The question in this section is which of 12 crystals of two elements has a volume per atom of 14.92 Å³, to within 2.00 Å³. The volume per atom was calculated one candidate at a time with PBE in VASP. Below is a table of the candidates with their mean atomic mass, which is already known.

```
candidate  structure  mean atomic mass (u)
WBi2       CdI2 type                200.60
Cd3F          P4/mmm                 89.06
MgS           P4/nmm                 28.18
CsGe2          Pn-3m                 92.72
Cs2Cl           Pnnm                100.42
NaH8           Pm-3m                  3.45
Si2Sn           P3m1                 58.29
Sn5As3         P-6m2                102.29
RbSr       rock salt                 86.54
AlAs2         P6/mmm                 58.94
Mg7Se           I422                 31.14
Sn3C5          Im-3m                 52.02
```

Previous results indicate that, for crystals of two elements, those with a higher mean atomic mass tend to have a larger volume per atom as well. I used this to select the candidates.

For the first candidate, Mg7Se, the volume per atom is 22.56 Å³. Since the result is too high, I moved to NaH8, whose mean atomic mass is lower at 3.45 u, and this gives 7.07 Å³. The last two results give a linear estimate of about 17.48 u for the mean atomic mass. Among those left, MgS comes nearest at 28.18 u, and its result is 17.86 Å³. The closest result obtained was 17.86 Å³, for MgS. According to the trend in the results and the guiding rule, a mean atomic mass between 3.45 u and 28.18 u would be needed, but no candidate left to try had a value in that range, and so the search was brought to an end at this point.